## Search for the strain along [0001] under uniaxial stress that gives Mg2TiGeO6 (R3) a target transverse strain

Target: a transverse strain of -0.24 % for Mg2TiGeO6 (R3), within 0.03 %, reached by adjusting the strain along [0001] under uniaxial stress. Each run is a rigid-ion Morse calculation in LAMMPS. Calculations are possible at -1.6, -0.8, +0.8 and +1.6 % and at no other setting.

The search begins at -1.6 %, which gives 0.30 %. So far the result is too high. It is known that a crystal that is stretched in one direction usually shrinks across it. The next setting was therefore +0.8 %, which gave -0.14 %. A straight line through the two latest results meets the target at about +1.35 %. The setting +1.6 % is taken as nearest and gives -0.26 %. This is close enough to the target. The search was completed in three runs.